### Notes on share of Si replaced by Pb and the target formation energy of Si3Ge4Sn (Amm2)

Target: a formation energy of 0.146 eV/atom for Si3Ge4Sn (Amm2), within 0.006 eV/atom. To get there, the share of Si replaced by Pb is changed and each run is calculated in UPET with PET-MAD-S 1.6. Calculations are limited to 0, 33.3, 66.7 and 100 %.

At 0 % the result is 0.058 eV/atom.

Too low on the first run, which already used an extreme setting. The remaining choices all lie on one side. Trying 66.7 %: 0.173 eV/atom.

With the target bracketed by 0 % and 66.7 %, 33.3 % is tried and gives 0.147 eV/atom.

Target reached, and the search ends after three runs.